For Si2GeSn3N8 (Pm) I looked for the biaxial strain in the (001) plane that gives a minimum direct gap of 0.983 eV, accepting a deviation of up to 0.004 eV. The calculations were done with PBEsol in SIESTA. I did not relax the structures in this step. They had been relaxed with PBE beforehand. I can run the calculation at -2, -1, 0, +1 and +2 % and at no other setting.

At -1 % the result is 1.037 eV. That is too high, and one run does not tell me which direction to go, so I tried +1 % next. It gives 0.981 eV. This value is acceptable, and I stopped the search. For exactly 0.983 eV, interpolation between the runs gives roughly +0.93 %.